### Crystals of space group P4mm: identification of a crystal with a specified formation energy

Which of 14 crystals of space group P4mm has a formation energy of −0.27 eV/atom within 0.04 eV/atom? To answer this, the formation energy was calculated candidate by candidate using PBEsol in GPAW.

Each candidate is listed below with its mean atomic mass, which was available before the search.

| candidate | mean atomic mass (u) |
|---|---|
| Sc2CuAg | 65.3 |
| GaCoAgAu | 108.4 |
| ZrTaCu2 | 99.8 |
| Cr3MoO12 | 27.7 |
| CoNiSi2Ge2 | 53.2 |
| Al2CoAg | 55.2 |
| CoPdSiGe | 66.5 |
| Ti2CuAu | 89.1 |
| TiCuPtMo9 | 97.5 |
| Na2Mg2SbP | 41.2 |
| Al6Ni2PtRh3 | 65.3 |
| Fe4AsP | 54.9 |
| LiGa3Hg3Bi | 128.4 |
| InCoCu2 | 75.2 |

Earlier results for crystals of space group P4mm show that those with a higher mean atomic mass mostly have a higher formation energy. This trend guided the choice of candidates.

Starting with ZrTaCu2, the formation energy comes out as 0.05 eV/atom.

The value lies above the target. InCoCu2, whose mean atomic mass is lower at 75.2 u, was calculated next and gives 0.14 eV/atom.

Against the rule of thumb, InCoCu2 lies further from the target. Other factors than the mean atomic mass evidently matter. The search continues. To lower the result, a candidate with a lower mean atomic mass was selected: CoNiSi2Ge2, with 53.2 u. It gives −0.38 eV/atom.

From a straight line through the previous two results, the target corresponds to a mean atomic mass of about 57.9 u. Al2CoAg, at 55.2 u, is nearest among those left. Its result is −0.13 eV/atom.

The result is too high. The next candidate, Fe4AsP, has a lower mean atomic mass (54.9 u) and gives −0.29 eV/atom.

This crystal meets the criterion, and the search stops here.